# Finding the pressure that gives SrZrAl2O6 (R32) a chosen minimum direct gap

The aim is to find the pressure at which SrZrAl2O6 (R32) has a minimum direct gap of 3.650 eV, to within 0.005 eV. Each trial setting is calculated with PBEsol using Quantum ESPRESSO. Runs are available at 0, 4, 8, 12 and 16 GPa and at no other settings.

The search opens with a run at 0 GPa, which gives 3.597 eV. With the starting setting at the edge of what is available and its result below the target, the search can only proceed in one direction. It moves to 4 GPa, where the calculation returns 3.623 eV. A straight line through the last two runs reaches the target at about 8.2 GPa. The nearest available setting is 8 GPa, which gives 3.650 eV. With this result inside the tolerance, we stop after three runs.